Sought: one of 14 films that contain nitrogen with a band gap of 2.130 eV, within 0.100 eV. Candidates are calculated one at a time with PBE in GPAW.

Earlier calculations give the mean nearest-neighbour distance for each candidate, as follows.

| candidate | crystal structure | film | mean nearest-neighbour distance (Å) |
|---|---|---|---|
| InN(001) | rock salt | 14.1 Å | 2.334 |
| MgSiN2(100) | Pna2_1 | 8.0 Å | 1.778 |
| BN(110) | zinc blende | 11.5 Å | 1.534 |
| Ge2SnN4(010) | P2_1/m | 8.1 Å | 1.864 |
| Zr2TiN3(001) | I4/mmm | 13.5 Å | 2.173 |
| In2PN(11-20) | P3m1 | 5.8 Å | 2.232 |
| ZrNb2N3(10-10) | – | 8 Å, Zr at the surface | 2.179 |
| ZrTi2N3(10-10) | P-3m1 | 10.7 Å | 2.060 |
| YAl3N4(010) | Cm | 4.9 Å | 1.888 |
| HfNF(100) | Pmn2_1 | 6.6 Å | 2.002 |
| Ge2N2O(110) | Imm2 | 8.8 Å | 1.797 |
| MgGeN2(11-20) | P3m1 | 9.7 Å | 1.878 |
| BeSiN2(110) | I-42d | 8.6 Å | 1.711 |
| NbNO(001) | P2_1/c | 10.3 Å | 1.939 |

Earlier results for films that contain nitrogen show that a larger mean nearest-neighbour distance mostly goes with a smaller band gap. This guides the choice of candidates.

1. The first candidate is In2PN(11-20), with a band gap of 0.560 eV.
2. The value lies below the target, so YAl3N4(010) is chosen for its smaller mean nearest-neighbour distance, 1.888 Å. It yields 1.525 eV.
3. Drawing a straight line through the two most recent results points to a mean nearest-neighbour distance of roughly 1.672 Å. Among the candidates left, BeSiN2(110) lies closest, at 1.711 Å, and its calculation returned 2.671 eV.
4. Following a linear estimate, the target should lie at a mean nearest-neighbour distance of about 1.795 Å. No remaining crystal is closer to this than Ge2N2O(110), at 1.797 Å. Its result is 1.699 eV.
5. The last two results, joined by a straight line, suggest a mean nearest-neighbour distance of about 1.759 Å. The nearest candidate still available is MgSiN2(100) at 1.778 Å. It gives 2.105 eV.

That is close enough to the target, and this crystal is the one looked for.